# Finding the pressure that gives InCuTeO (Pmm2) the wanted density

At which pressure does InCuTeO (Pmm2) have a density of 6.627 g/cm³? We accept a deviation of 0.009 g/cm³. The calculations use PET-OMAD-S in UPET 0.3.1. You can run the calculation at 0, 0.5, 1 and 2 GPa, but at no other setting.

We start at 2 GPa. The result is 6.764 g/cm³. With 0.5 GPa we get 6.631 g/cm³. We chose this setting because the last value was too high and pressure raises the density. This is close enough to 6.627 g/cm³. We stop after two runs.